At which strain along [100] under uniaxial stress does the minimum direct gap of Si2N2O (Cmc2_1) come to 7.101 eV, within 0.020 eV? This is determined with G0W0@PBE in VASP 6.6.1. Relaxation of the structures had been carried out beforehand with PBE. No settings other than -2, -1, 0, +1 and +2 % were considered in the runs.

At 0 %, the first run yields 6.976 eV. The value is too low. Since one run does not show which way to go, a second run is made at +2 %, giving 6.801 eV.

The target is estimated at about −1.4 % by a straight line through the last two points. A run at −1 %, the nearest available setting, gives 7.044 eV. From the last two runs, a straight line suggests about −1.7 %. The closest setting available is −2 %, which yields 7.103 eV. The target of 7.101 eV is met within the tolerance, and the search is stopped.

The table below gives every run in the order performed.

```
strain (%)  minimum direct gap (eV)
0                             6.976
2                             6.801
−1                            7.044
−2                            7.103
```